At which biaxial strain in the (001) plane does the density of ZnTe (zinc blende) come to 5.550 g/cm³, within 0.008 g/cm³? We answer this with calculations using r2SCAN in VASP. Only the settings -0.8, 0, +0.8 and +1.6 % were available for the calculations.

The first run, at 0 %, gives 5.605 g/cm³. The value so far is too high. Since stretching a crystal usually lowers its density, the next setting should lie on the side that corrects this, so we try +1.6 %, which gives 5.526 g/cm³. A straight line through the last two runs reaches the target at about +1.11 %. The nearest available setting is +0.8 %, which gives 5.565 g/cm³. The search ends without a match. The target of 5.550 g/cm³ falls between the results for the neighbouring settings +0.8 % and +1.6 %, but both miss it by more than the tolerance. Of the two, +0.8 % comes closest with 5.565 g/cm³, and a straight line between them meets the target at about +1.11 %.